## Tuning the mean nearest-neighbour distance of CoSi2 (fluorite) by biaxial strain in the (001) plane

The question is at which biaxial strain in the (001) plane the mean nearest-neighbour distance of CoSi2 (fluorite) reaches 2.2923 Å, within 0.0009 Å. I answer it with PBEsol calculations in VASP. Only the following settings can be run: -4.5, -3, -1.5 and 0 %.

A first calculation at 0 % yields 2.3004 Å. The value so far is too high. Since stretching a crystal usually moves its atoms apart, I moved to -3 %, which gave 2.2861 Å. The straight line through the last two results meets the target at about -1.7 %. At -1.5 %, the closest setting, the result is 2.2922 Å. That is within tolerance, so I stopped there.